Among crystals that contain silicon, one with the right minimum direct gap

Which of 12 crystals that contain silicon has a minimum direct gap of 4.958 eV, within 0.200 eV? To find out, the minimum direct gap is calculated with PBE+D3(BJ) in CP2K 2026.2, one candidate at a time. The structures themselves come from an earlier relaxation with PBE. The following table lists the known mean atomic mass of each candidate.

| candidate | mean atomic mass (u) |
|---|---|
| MgSiO3 (R-3) | 20.08 |
| SiGe2SnO8 (Pmmm) | 35.00 |
| Si5PbN8 (I-4) | 32.83 |
| SiO2 (rutile) | 20.03 |
| Si3GeO8 (C2) | 23.74 |
| MgSiN2 (I-42d) | 20.10 |
| SiC (wurtzite) | 20.05 |
| Si2SnCO8 (C2) | 26.24 |
| Si5GeN8 (Pm) | 23.22 |
| SiO2 (P6_222) | 20.03 |
| SiO2 (P3_221) | 20.03 |
| Sr3SiSe (P3m1) | 73.98 |

Among crystals that contain silicon, a higher mean atomic mass has mostly gone with a smaller minimum direct gap in earlier results, and the search uses this to pick candidates.

Calculated first, Si5GeN8 yields a minimum direct gap of 4.085 eV. The value is below the target, so the next choice is SiO2 (rutile), with a lower mean atomic mass of 20.03 u, and it gives 4.888 eV. This crystal meets the target, and the search stops here.